### Workflow record: strain normal to the plane of CrAgTeSe (R3m) controlled by biaxial strain in the (0001) plane

The question was which biaxial strain in the (0001) plane gave CrAgTeSe (R3m) a strain normal to the plane of 3.65 %, within 0.50 %. It was answered with calculations using PBEsol in VASP. Runs were possible only at the following settings: -3, -1.5, +1.5 and +3 %.

The search began at +1.5 %, which gave -2.26 %.

The run left the value too low. As a crystal that is stretched in a plane usually gets thinner across it, the setting was moved to -1.5 %, and the result was 2.37 %.

The last two runs, joined by a straight line, pointed to about -2.3 %. At -3 %, the closest available setting, the result was 5.07 %.

The search ended without a setting that met the tolerance. The target of 3.65 % lay between the results for the neighbouring settings -3 % and -1.5 %, but neither was close enough. The closer of the two was -1.5 %, with 2.37 %. A straight line between the two results reached the target at about -2.2 %.